The goal here is to find the biaxial strain in the (110) plane at which NiSi2 (fluorite) has a Fermi velocity of 6.707 ×10⁵ m/s, within 0.006 ×10⁵ m/s. We answer this with r2SCAN, using VASP. The set of allowed settings is limited to 0, +0.75, +1.5 and +2.25 %.

We start at +1.5 %. This gives 6.659 ×10⁵ m/s. The result lies too low. One point alone does not show the trend, so we add a run at +2.25 %, which yields 6.617 ×10⁵ m/s. From the last two runs, a linear estimate gives about +0.64 %. The run at +0.75 %, the nearest setting available, yields 6.710 ×10⁵ m/s. With this result close enough to 6.707 ×10⁵ m/s, the search ends after three runs.